For Hf2SiGeO8 (I-4), which biaxial strain in the (001) plane gives a volume per atom of 10.13 Å³, to within 0.01 Å³? Calculations with SevenNet-l3i5, run in SevenNet 0.13.0, will tell us. Calculations are possible at -0.8, 0, +0.8 and +1.6 %, but not at any setting in between.

We start at 0 %, which gives 10.22 Å³. The current value is too high, and stretching a crystal usually gives it more volume. This points towards -0.8 %, where the result is 10.13 Å³. That is within the tolerance, so the search finishes after two runs.